# What biaxial strain in the (100) plane gives Ti10SiGe5 (Amm2) the mean nearest-neighbour distance we want?

We want the biaxial strain in the (100) plane at which Ti10SiGe5 (Amm2) has a mean nearest-neighbour distance of 2.6004 Å, to within 0.0020 Å, and we find it with PET-OMAD-S calculations in UPET 0.3.1. Only 0, +1, +2 and +3 % are available as settings for the runs.

To begin with, a run at 0 % gives 2.5570 Å. The value so far is too low. Since stretching a crystal usually moves its atoms apart, the next setting to try is +1 %, which gives 2.5711 Å. Drawing a straight line through the last two results puts the target near +3.1 %. We take +3 %, the closest setting on offer, and get 2.6007 Å. That is within the tolerance, so the search ends here after three runs.